For AlInAsP (Pmm2), the biaxial strain in the (001) plane giving a band gap of 0.929 eV within 0.010 eV is located by calculations with PBEsol in PySCF 2.15.1. Runs can be performed at -3, -2, -1 and 0 %, and at no other setting.

The first run, at 0 %, gives 1.025 eV.
The first run used the extreme setting at one end of the available range, and its value was already too high. Only settings on one side of it could therefore bring the value down, and the next run used -2 %, which gave 0.929 eV.
This lies within the tolerance of the target value, and the search ends here.